To find the share of In replaced by Sc at which LaInO3 (Pnma) has a lattice parameter c of 5.70 Å (within 0.01 Å), I did a series of MACE-MPA-0+D3(BJ) runs with MACE. We can run at 0, 25, 50, 75 and 100 %, but not at anything in between or beyond those.

To begin with I did a run at 75 % and got 5.67 Å. That is below the target. To see which way the value moves, a second run was needed, and at 100 % it gave 5.65 Å. Since the last step took the value further from the target, I switched to 25 %, on the other side, which gave 5.70 Å. That falls within the tolerance, so no further runs were needed.

I've listed every run below in the order it was carried out.

\begin{tabular}{lr}
\hline
share replaced (\%) & c (Å) \\
\hline
75 & 5.67 \\
100 & 5.65 \\
25 & 5.70 \\
\hline
\end{tabular}